**Selection by elastic constant C33 within crystals that contain tin**

The task is to identify, among 9 crystals that contain tin, one with an elastic constant C33 of 112.1 GPa within 2.0 GPa. Calculations with PET-OMAD-S in UPET are carried out for one candidate at a time. The volume per atom of each candidate is known from earlier calculations and is listed below.

| candidate | volume per atom (Å³) |
|---|---|
| Ge11Sn (P3m1) | 23.75 |
| Sn3TeSe3S2 (R3) | 25.93 |
| InAg4Au2Sn (P3m1) | 18.48 |
| Si2GeSn2C3 (R3m) | 15.52 |
| In3Au2Sn (R3m) | 23.63 |
| ZnSnAsP (R3m) | 23.61 |
| Zn2GeSnP4 (I-4) | 20.97 |
| Si5Sn2 (R3m) | 23.60 |
| CaLi2HfSn4 (P4/mmm) | 21.71 |

Within crystals that contain tin, earlier results suggest that the elastic constant C33 is mostly lower where the volume per atom is larger. The candidates are chosen with this in mind.

The first candidate is InAg4Au2Sn, whose elastic constant C33 comes out as 144.6 GPa. Because the result is too high, a candidate with a larger volume per atom followed, namely Zn2GeSnP4 with 20.97 Å³. The calculated value is 112.5 GPa. This identifies the crystal sought, and no further candidates need to be examined.